For Hf3PbO8 (Immm), the biaxial strain in the (001) plane is sought at which the volume per atom comes to 13.117 Å³ (within 0.030 Å³). The runs use SevenNet-0 in SevenNet. The accessible settings are limited to -3, -2, -1 and 0 %.

At -2 % the first run gives 12.710 Å³. The result so far is too low. As stretching a crystal usually gives it more volume, the search moves to -1 %, which yields 12.911 Å³. The last two runs give a linear estimate of about 0.0 %. At 0 %, the nearest available setting, the result is 13.113 Å³. The result is close enough to 13.117 Å³, and the search is complete after three runs.